The task is to find the number of layers that brings the ionisation energy of SnO (Pnma) to 5.54 eV within 0.03 eV. To this end, calculations were performed with HSE06 in the unnamed code. Prior to these calculations, the crystal structures had been relaxed with rVV10. Only the settings 1, 2, 3 and 4 layers are open to calculation in the present work.

The initial run was made at 4 layers and produced 5.45 eV. The starting setting was the most extreme one available. Its value fell short of the target. Settings on the far side do not exist, so the search moved the other way. With 2 layers, the value is 5.73 eV.

Since the target falls between the values obtained at 2 layers and 4 layers, an intermediate setting, 3 layers, was chosen next. The result was 5.55 eV. This lies within the tolerance of the target, and the search is concluded after three runs.